For ZrCr2 (cubic Laves), at which biaxial strain in the (111) plane does the density come to 7.51 g/cm³ within 0.01 g/cm³? This is settled by PBEsol calculations in VASP. We can run at -1.5, 0, +1.5 and +3 % and at no other settings.

A first calculation at 0 % comes out at 7.41 g/cm³.
-1.5 % was chosen next because stretching a crystal usually lowers its density and the last value was too low. It comes out at 7.51 g/cm³.
This meets the target of 7.51 g/cm³ to within the tolerance, and the search ends.